# Search among crystals of space group Cm for a crystal with a specified band gap

Among 8 crystals of space group Cm, the aim was to find one with a band gap of 0.940 eV within 0.090 eV. The band gap was calculated for one candidate at a time with HSE06@PBE in GPAW. The geometries used here were taken from earlier relaxations with PBEsol. The table below lists the mean atomic mass, known in advance for each candidate.

```
candidate   mean atomic mass (u)
Al2BSb2As                  63.87
Zn3CdHgTe5                114.71
K2Ge2I3Br3                 84.39
MgZn2CdS4                  49.46
GeSiC2                     31.18
WMo2TeO12                  43.46
Cd4SeS3                    78.10
CdPbSe2                   119.39
```

Earlier results for crystals of space group Cm showed that those with a higher mean atomic mass mostly had a smaller band gap. This guided the choice of candidates.

For WMo2TeO12, the first crystal calculated, the result was 2.351 eV. As the last result was too high, the search moved to a higher mean atomic mass and took K2Ge2I3Br3 (84.39 u), giving 0.919 eV. With this result, the crystal that was looked for had been found.